## Search for a target density among crystals that contain silicon

Among 10 crystals that contain silicon, a crystal is sought whose density equals 6.9 g/cm³, within 0.2 g/cm³. Each candidate is calculated in turn with vdW-DF-cx in SIESTA. The table below gives the mean atomic mass of each candidate, which is available in advance.

| candidate | mean atomic mass (u) |
|---|---|
| SiSnPbC (Pmm2) | 91.50 |
| CoPtSi2 (Pmc2_1) | 77.55 |
| HfSiC2 (P6_3mc) | 57.65 |
| NiIrSi (half-Heusler) | 93.00 |
| Ga4SiPb (R3m) | 85.70 |
| YRu3Si2 (P6/mmm) | 74.71 |
| HfTa2SiC2 (P-3m1) | 98.75 |
| Si3Ge2C (I-4m2) | 40.25 |
| HfSiO4 (I4_1/amd) | 45.10 |
| NbSi3Ge2C2 (P3m1) | 43.31 |

Among crystals that contain silicon, a higher mean atomic mass has mostly gone with a higher density in earlier results. The choice of candidate follows this. As a starting point, CoPtSi2 is calculated, giving a density of 9.6 g/cm³. The value is above the target. Moving to a lower mean atomic mass, the search turns to HfSiC2 (57.65 u), which gives 7.2 g/cm³. Too high a result leads to HfSiO4, a candidate with a lower mean atomic mass (45.10 u). The calculation gives 6.9 g/cm³. The result matches the target of 6.9 g/cm³ within the tolerance, so this is the crystal that was looked for.